Search for a target density among crystals of space group P6_3/mmc

Calculations with PBEsol in SIESTA determine the density of 12 crystals of space group P6_3/mmc, one at a time, until one comes to 4.0 g/cm³, within 0.3 g/cm³.

The mean atomic mass is already known for each candidate:

| candidate | mean atomic mass (u) |
|---|---|
| ScAgO2 | 46.2 |
| SrAuBi | 164.5 |
| BaAuSb | 152.0 |
| BaFeO3 | 48.2 |
| Na2MgPb | 69.4 |
| SiGe3C2 | 45.0 |
| MgAu3 | 153.8 |
| SnClF | 57.7 |
| Co2Si | 48.7 |
| Ti2AlC | 33.7 |
| Na3P | 25.0 |
| Sn | 118.7 |

Among crystals of space group P6_3/mmc, a higher mean atomic mass has mostly gone with a higher density in earlier results. The search uses this to pick the next candidate. A first calculation for BaFeO3 yields 6.1 g/cm³. The target lies below this value, so Na3P, at a lower mean atomic mass of 25.0 u, is calculated next: 1.8 g/cm³. The last two results, joined by a straight line, point to a mean atomic mass of about 36.9 u. Ti2AlC, at 33.7 u, is the closest left and gives 4.1 g/cm³. This crystal meets the target of 4.0 g/cm³, so the search stops here.